**Tuning the mean nearest-neighbour distance of ScNi5 (P6/mmm) by shear strain between [1-100] and [11-20]**

This search seeks the shear strain between [1-100] and [11-20] for which ScNi5 (P6/mmm) has a mean nearest-neighbour distance of 2.380 Å, with a tolerance of 0.002 Å. Each run is a PBEsol calculation performed in VASP 6.6.1. Within this study, a crystal can be evaluated at 0, +2.25, +4.5 and +6.75 % only.

At 0 %, the initial calculation yields 2.410 Å. The first run used the extreme setting, and the value it gave is too high. Only settings on one side of the range remain, so +2.25 % is tried next. It gives 2.396 Å. A linear estimate from the last two runs places the target near +4.8 %. The closest setting available is +4.5 %, which yields 2.381 Å. The result lies within the tolerance, so the search is concluded.